The question here is which of 11 crystals of three elements has a band gap of 2.950 eV, within 0.100 eV. The band gap is calculated with LDA in SIESTA, one candidate at a time. All crystal structures were first relaxed with HSE06, and the calculations were then done on those structures.

Before the search, we already know the mean atomic mass of each candidate, as listed below.

```
candidate         mean atomic mass (u)
MgWN2 (P6_3/mmc)                    59
AlGaO3 (R3c)                        29
GaAlAs2 (I-42d)                     62
CdSn4Se5 (I4/m)                     98
YCuO2 (R-3m)                        46
ScInN2 (P-6m2)                      47
CdPb4Te5 (C2/m)                    158
GaCuS2 (I-42d)                      49
GaAgO2 (R-3m)                       52
BaMg2As2 (P-3m1)                    67
CaMg2S3 (P-3m1)                     31
```

In earlier results for crystals of three elements, the band gap was mostly smaller when the mean atomic mass was higher. The next candidate is chosen with this in mind.

We start with CdSn4Se5. Its band gap is 0.000 eV. Since the value falls short of the target, AlGaO3 was taken next because of its lower mean atomic mass of 29 u. The result is 3.973 eV. A linear estimate from the last two results points to a mean atomic mass of about 47 u. The closest candidate left is ScInN2, at 47 u. It gives 0.314 eV. Drawing a straight line through the last two results, we expect the target near a mean atomic mass of 34 u. CaMg2S3, with 31 u, is the nearest remaining candidate and gives 2.617 eV. The search ends here without a match. Judging by the results so far and the rule that guided the search, the crystal we are looking for should have a mean atomic mass between 29 u and 31 u, but none of the candidates not yet computed falls in that range. The closest result came from CaMg2S3, at 2.617 eV.